### Screening crystals that contain cobalt for a target mean nearest-neighbour distance

The question is which of 14 crystals that contain cobalt reaches a mean nearest-neighbour distance of 2.548 Å, within 0.010 Å. We answer it by calculating one candidate after the other with MACE-MPA-0 in MACE. The following table gives the mean atomic mass of all candidates, known before the search begins.

```json
[
  {"candidate": "AlCo", "structure": "P6/mmm", "mean atomic mass (u)": 43.0},
  {"candidate": "Co2Ni2Pt3Ru", "structure": "P4mm", "mean atomic mass (u)": 115.2},
  {"candidate": "MnFe4Co3", "structure": "Cmmm", "mean atomic mass (u)": 56.9},
  {"candidate": "Co2PtSi6", "structure": "P-3m1", "mean atomic mass (u)": 53.5},
  {"candidate": "CoNiW2", "structure": "P4/mmm", "mean atomic mass (u)": 121.3},
  {"candidate": "Co10B4TeC", "structure": "I422", "mean atomic mass (u)": 48.3},
  {"candidate": "CoCu3", "structure": "R-3m", "mean atomic mass (u)": 62.4},
  {"candidate": "Ta5Co11", "structure": "P4mm", "mean atomic mass (u)": 97.1},
  {"candidate": "CoCuW6", "structure": "Pm-3", "mean atomic mass (u)": 153.2},
  {"candidate": "Co3Cu2Pd", "structure": "P3m1", "mean atomic mass (u)": 68.4},
  {"candidate": "CoRu", "structure": "P2/m", "mean atomic mass (u)": 80.0},
  {"candidate": "MnFe2CoNi8", "structure": "Pmm2", "mean atomic mass (u)": 57.9},
  {"candidate": "CoAu", "structure": "P4/mmm", "mean atomic mass (u)": 128.0},
  {"candidate": "TiCoMo", "structure": "Ima2", "mean atomic mass (u)": 67.6}
]
```

We let earlier results for crystals that contain cobalt guide the choice. In those, a higher mean atomic mass mostly came with a larger mean nearest-neighbour distance. The first candidate is Co2Ni2Pt3Ru, and its mean nearest-neighbour distance comes out as 2.614 Å. Too high, then, and so the next candidate should have a lower mean atomic mass. We take CoRu (80.0 u) and find 2.552 Å. This is the crystal we were looking for, and the search ends here after two runs.